Task: which of 9 iodine-doped crystals that contain selenium has a maximum gap near the Fermi level of 1.41 eV, within 0.08 eV? We calculate the maximum gap near the Fermi level with HSE06 in the unnamed plane-wave code, one candidate at a time.

We already know the change in volume per atom of every candidate from earlier calculations:

```
candidate    crystal structure                     defect  change in volume (%)
Mg2Zn2HgSe5              I-4m2  I-doped, cell of 50 atoms                   2.3
GeSe2                    I-42d  I-doped, cell of 48 atoms                   2.5
CdSe                 rock salt  I-doped, cell of 32 atoms                   2.1
ZnHg3Se2S2                Pmm2  I-doped, cell of 32 atoms                   3.5
BaScCuSe3                 Cmcm  I-doped, cell of 36 atoms                   2.0
Zn5Be2Se3S4                R3m  I-doped, cell of 42 atoms                   1.3
Ga4CdSb4Se                 R3m  I-doped, cell of 40 atoms                   2.4
Mg2GaCuSe4               I-42m  I-doped, cell of 40 atoms                   2.4
MgSe                  wurtzite  I-doped, cell of 72 atoms                   1.6
```

Earlier results for iodine-doped crystals that contain selenium show a pattern. Those with a larger change in volume per atom mostly have a smaller maximum gap near the Fermi level. This guides our choice.

First we calculate I-doped MgSe. Its maximum gap near the Fermi level is 3.47 eV. The value is above the target. So the next crystal should have a larger change in volume per atom. I-doped GeSe2 has 2.5 %, and it gives 1.42 eV. This is the crystal we were looking for.